MgZnO2 (P3m1): lattice parameter a against pressure

The pressure is sought at which MgZnO2 (P3m1) has a lattice parameter a of 3.256 Å, with a tolerance of 0.004 Å. Calculations with PBE in Quantum ESPRESSO 7.5 decide the question. Calculations are available only at the following settings: 0, 2.5, 5, 7.5 and 10 GPa.

Run 1: at 0 GPa, result 3.279 Å. The current result is too high, and pressure usually shortens the lattice parameters. The search therefore moves to 2.5 GPa. Result: 3.258 Å. The tolerance is met, and no further runs are needed. The search took two runs.